# Tuning the volume per atom of Ge7Sn (Cm) through the pressure

To find the pressure at which Ge7Sn (Cm) attains a volume per atom of 25.33 Å³, within 0.04 Å³, we performed a series of PBE calculations with CP2K 2026.2. Since runs are possible only at 0, 0.5, 1 and 2 GPa, the answer is restricted to these values.

At 0 GPa, the initial run gives 25.57 Å³. It is known that pressure lowers the volume per atom. As the current result was too high, this pointed to 1 GPa as the next setting, and the run there gave 25.12 Å³. From a linear estimate through the previous two runs, the target should lie at about 0.53 GPa. The closest setting that can be used is 0.5 GPa, and it gives 25.34 Å³. The result is thus within the tolerance, and the search concluded after three runs in total.